Among 9 crystals of two elements, one with a Young's modulus of 94 GPa is sought, within 8 GPa. The Young's modulus comes from PET-OMAD-S runs in UPET 0.3.1, one candidate after the other.

Known values of the mean nearest-neighbour distance, from earlier calculations:

\begin{tabular}{lr}
\hline
candidate & mean nearest-neighbour distance (Å) \\
\hline
TaW6 (Fmmm) & 2.727 \\
Al5Mo (P6\_322) & 2.736 \\
Zr5Hf (P6/mmm) & 2.945 \\
Al3Sn (C2/m) & 2.865 \\
Mg3Bi (Cu3Au type) & 3.228 \\
YAl2 (cubic Laves) & 2.916 \\
Ga4Ag3 (I4/mmm) & 2.850 \\
ZrHf5 (P-6m2) & 2.914 \\
Ge5C3 (P-43m) & 2.080 \\
\hline
\end{tabular}

Earlier results for crystals of two elements suggest that a larger mean nearest-neighbour distance usually comes with a lower Young's modulus. The search uses this. The first candidate is TaW6, with a Young's modulus of 283 GPa. That is too high, so the next candidate has a larger mean nearest-neighbour distance: Zr5Hf, at 2.945 Å. It gives 98 GPa. The result lies within the tolerance, so this is the crystal being sought.